We want to find the pressure at which ZnAu2SiS4 (I-42m) has a density of 6.25 g/cm³, give or take 0.02 g/cm³. To find it, we run r2SCAN calculations in VASP. The available settings are limited to 0, 2, 4 and 6 GPa.

We start at 2 GPa and get 6.42 g/cm³. Our current value is too high, and pressure raises the density. The search therefore moves to 0 GPa, which gives 6.26 g/cm³. The result falls within the tolerance, so the search is finished after two runs.